Which of 9 crystals of four elements has a minimum direct gap of 1.134 eV, within 0.100 eV? The minimum direct gap is calculated with LDA in PySCF for one candidate at a time. The geometries come from an earlier relaxation with PBEsol.

The candidates and their known mean atomic masses are as follows.

```
candidate          mean atomic mass (u)
Ge3SnTe2Se2 (Cm)                     94
Pb3TeSeS (I4mm)                     143
Al2InAsP2 (Imm2)                     51
K4TaAlCl12 (R-3m)                    44
KLaTi2O6 (P4/mmm)                    37
BaTiSO2 (Pmm2)                       50
La2LuYO6 (P3m1)                      64
TlPbI2Br (P4/mmm)                   149
LaScAl2O6 (R32)                      33
```

The choice of candidates rests on earlier results for crystals of four elements: in these, a higher mean atomic mass usually comes with a smaller minimum direct gap.

The calculation for the first candidate, K4TaAlCl12, yields 1.492 eV. Too high a result calls for a higher mean atomic mass. The choice falls on Al2InAsP2, whose mean atomic mass is 51 u, and it gives 1.169 eV. With this result the search is complete after two runs, and this crystal is the one sought.